For NaO (P-62m), at which share of O replaced by S does the formation energy come to -1.199 eV/atom within 0.009 eV/atom? This is settled by r2SCAN calculations in the unnamed code. Worth bearing in mind that runs are limited to 0, 16.7, 66.7, 83.3 and 100 %.

Starting at 16.7 %, the result is -1.157 eV/atom. The value is above the target. With only one point the direction is unknown, so we try 66.7 %, which gives -1.109 eV/atom. That step made things worse, and the next run goes the other way, to 0 %. Result: -1.198 eV/atom. This meets the target of -1.199 eV/atom to within the tolerance, and the search ends.